The task: find the share of Si replaced by Sn at which Si3Ge3N8 (Pm) has a density of 4.5 g/cm³, give or take 0.1 g/cm³. Calculations with PBEsol, run in the unnamed code, will answer it. For this question, the allowed settings are 0, 33.3, 66.7 and 100 %. A run at any other setting is not possible.

Our first try is at 66.7 %, and it gives 5.3 g/cm³. That is too high. With only one run, we do not yet know which way to go, so a second run is made at 33.3 %. It gives 4.9 g/cm³.

Right direction, not far enough. So the next setting is 0 %, and the result is 4.3 g/cm³. At the end we have to accept that no setting fits. The target, 4.5 g/cm³, falls between the results for the neighbouring settings 0 % and 33.3 %, and neither is within the tolerance. Closest is 0 %, at 4.3 g/cm³. If we join the two results with a straight line, it crosses the target at about 11 %.